Which strain along [0001] under uniaxial stress gives Ba3MgNb2O9 (P-3m1) the mean nearest-neighbour distance I wanted

The question is at which strain along [0001] under uniaxial stress the mean nearest-neighbour distance of Ba3MgNb2O9 (P-3m1) reaches 2.1901 Å, within 0.0009 Å. I answered it with SevenNet-l3i5 calculations in SevenNet. Runs are only possible at -3.6, -2.4, -1.2 and 0 %, so I'll stick to those.

My first run was at -3.6 %, which gives 2.1776 Å. At this point the value is too low. Since stretching a crystal usually moves its atoms apart, I moved to -1.2 %, which gave 2.1896 Å. That is within the tolerance, so I stopped there.